Tuning the volume per atom of FeNi (R-3m) by biaxial strain in the (0001) plane

The question is at which biaxial strain in the (0001) plane the volume per atom of FeNi (R-3m) reaches 10.689 Å³, within 0.010 Å³. We answer it with EAM calculations in LAMMPS 22 Jul 2025. Keep in mind that calculations are possible at 0, +0.5, +1 and +1.5 % and at no other settings.

The first run, at +1 %, gives 10.771 Å³. Known from physics: stretching a crystal usually gives it more volume. With the current value too high, the search moves to 0 % and obtains 10.616 Å³. Drawing a straight line through the last two results, we expect the target near +0.47 %. The closest setting we can use is +0.5 %. It gives 10.693 Å³. The result is within the tolerance, which completes the search. In total we made three runs.

All of the runs discussed so far are gathered below, in the order in which they were made.

| strain (%) | volume per atom (Å³) |
|---|---|
| 1 | 10.771 |
| 0 | 10.616 |
| 0.5 | 10.693 |